Which of 14 crystals that contain tellurium has an effective electron mass of 0.257 mₑ, to within 0.040 mₑ? We calculate the effective electron mass for one candidate at a time, using rVV10 in VASP 6.6.1. Earlier calculations provide the following values of the band gap for the candidates.

```
candidate           band gap (eV)
Al4TeSeS2 (P3m1)            0.636
Sc2Ge2Te5 (P-3m1)           0.723
As2TeH4C (P2_1/c)           1.079
Te4H6C13 (P-1)              1.159
Ge7SnTe8 (Cm)               0.540
SrCaTeS (R3m)               1.438
ZnPbTe2 (P6_3mc)            0.410
Mo4Te7Se (P3m1)             0.352
GeBi3SbTe7 (P3m1)           0.311
Sc2TeSe2 (R-3m)             0.968
PTeS2 (P1)                  0.792
TeH4CN2 (P2_12_12)          1.765
WTeSe (Cm)                  0.734
W4Te7Se (Pm)                0.733
```

A helpful pattern from earlier results on crystals that contain tellurium is that a larger band gap usually comes with a larger effective electron mass. We follow it when choosing. Our first calculation is for As2TeH4C, and it gives 0.946 mₑ. Too high. Following the rule of thumb, we move to a smaller band gap and try Ge7SnTe8 (0.540 eV), which gives 0.258 mₑ. That is close enough to the target of 0.257 mₑ, so the search ends with this crystal.